Which of these 9 crystals that contain fluorine comes to a formation energy of -2.8413 eV/atom within 0.0600 eV/atom? Candidates are taken one at a time, with PBE+D3(BJ) calculations in SIESTA 5.4.2. Earlier calculations give the following values of volume per atom for the candidates.

```
candidate	structure	volume per atom (Å³)
Cs2CdClF3	Immm	24.989
LiInF4	R-3m	11.793
LiAlF4	R-3m	9.655
CaF2	Pmc2_1	14.125
Ca2ZnF6	Immm	12.724
Cs2CdCl3F	I4mm	31.377
NaPF4	Cmcm	15.239
CaF2	Pnma	12.432
LiGaF4	R-3m	10.292
```

For crystals that contain fluorine, earlier data show a higher formation energy mostly accompanying a larger volume per atom. That trend informs which candidate comes next.

The first candidate is Cs2CdClF3, and its formation energy comes out as -2.4705 eV/atom.

That is too high, so a crystal with a smaller volume per atom is next: NaPF4, whose volume per atom is 15.239 Å³. It gives -2.4582 eV/atom.

With NaPF4 the value moved away from the target rather than towards it, which shows that volume per atom is not the whole story. The search continues. Since that is too high, LiInF4 is run next for its smaller volume per atom (11.793 Å³). It gives -2.8180 eV/atom.

This crystal is the one sought, and the search ends.